This search went through 12 films with (111) faces to find one with an ionisation energy of 9.71 eV, within 0.20 eV, with the ionisation energy obtained for each candidate in turn from HSE06@PBE calculations in GPAW 26.7.0. The crystal structures had been relaxed beforehand with PBE. The table below gives the band gap for each candidate, taken from calculations made earlier.

\begin{tabular}{lrrr}
\hline
candidate & crystal structure & film & band gap (eV) \\
\hline
Cs2PbCl6(111) & Fm-3m & 12.5 Å & 2.693 \\
CdF2(111) & fluorite & 9.5 Å & 5.120 \\
Cs2SnCl6(111) & Fm-3m & 6.2 Å & 4.209 \\
Ca2ClF3(111) & – & 13 Å, Cl at the surface & 6.815 \\
Tl2SnCl6(111) & Fm-3m & 17.8 Å & 3.775 \\
Ca2BrF3(111) & – & 13 Å, Br at the surface & 5.410 \\
PbF2(111) & fluorite & 10.4 Å & 5.636 \\
K2PdCl6(111) & Fm-3m & 11.5 Å & 2.538 \\
SrH2(111) & fluorite & 13.5 Å & 2.339 \\
K2PtCl6(111) & Fm-3m & 5.8 Å & 3.546 \\
Si(111) & diamond & 18.9 Å, H-capped & 1.437 \\
Rb2TeCl6(111) & Fm-3m & 12.2 Å & 3.516 \\
\hline
\end{tabular}

Previous results for films with (111) faces pointed to a higher ionisation energy in those with a larger band gap, and this served as the guide for the search.

1. First, K2PtCl6(111) was calculated, giving an ionisation energy of 7.85 eV.
2. With the result too low, we chose PbF2(111), whose band gap of 5.636 eV was larger. Its calculation gave 7.90 eV.
3. That was too low, so a crystal with a larger band gap came next: Ca2ClF3(111), whose band gap was 6.815 eV. It gave 9.60 eV.

With this result close enough to 9.71 eV, the search among the crystals was complete.